# Search over pressure for a target effective hole mass in Rb2Te (P6_3/mmc)

For Rb2Te (P6_3/mmc), runs with PBE in FLEUR search for the pressure that brings the effective hole mass to 0.37 mₑ, within 0.01 mₑ. Geometries come from an earlier relaxation with LDA. At settings other than 0, 1.5, 3, 4.5 and 6 GPa, no runs can be done.

Starting at 0 GPa yields 0.46 mₑ. With the first run at a limit of the range and its value too high, the remaining choices all lie on one side. The run at 3 GPa yields 0.40 mₑ. From the last two results, a straight line suggests roughly 4.5 GPa. The nearest choice is 4.5 GPa, which gives 0.39 mₑ. Following a straight line through the last two runs leads to about 7.5 GPa. At 6 GPa, nearest to that, the result is 0.37 mₑ. The target of 0.37 mₑ is met within the tolerance, and the search is complete after four runs.

Below, the runs appear in the sequence in which they were carried out.

| pressure (GPa) | hole mass (mₑ) |
|---|---|
| 0 | 0.46 |
| 3 | 0.40 |
| 4.5 | 0.39 |
| 6 | 0.37 |